The task is to find, among 13 crystals of three elements, one with an effective hole mass of 0.524 mₑ, give or take 0.050 mₑ. Candidates are calculated one by one with LDA in VASP 6.6.1. The crystal structures had already been relaxed with PBE+D3(BJ) before these calculations were made.

Here are the candidates alongside their band gap, as found in earlier calculations.

\begin{tabular}{lr}
\hline
candidate & band gap (eV) \\
\hline
B2PN (Pmm2) & 0.3 \\
AlB5N6 (R32) & 3.7 \\
Mo3Se2S4 (Cm) & 0.7 \\
Si2SeS3 (Cm) & 2.1 \\
In2SeS (P-6m2) & 0.3 \\
CdSnO2 (P2\_1/m) & 0.4 \\
W3MoS8 (Imm2) & 0.8 \\
Hf3TeS5 (R3) & 0.5 \\
MgSnO2 (P2\_1/m) & 1.7 \\
W4Te3Se5 (P3m1) & 0.6 \\
SnSb2O6 (R3) & 1.3 \\
W2SeS3 (P2/m) & 0.7 \\
Hf2SeS3 (Cm) & 0.5 \\
\hline
\end{tabular}

Among crystals of three elements, a larger band gap has usually gone hand in hand with a larger effective hole mass. That pattern steers the search. We start with CdSnO2, which gives 0.890 mₑ. That is too high, so the next candidate should have a smaller band gap: B2PN, with 0.3 eV. It gives 0.491 mₑ. With that result, the search has found its crystal, after two runs.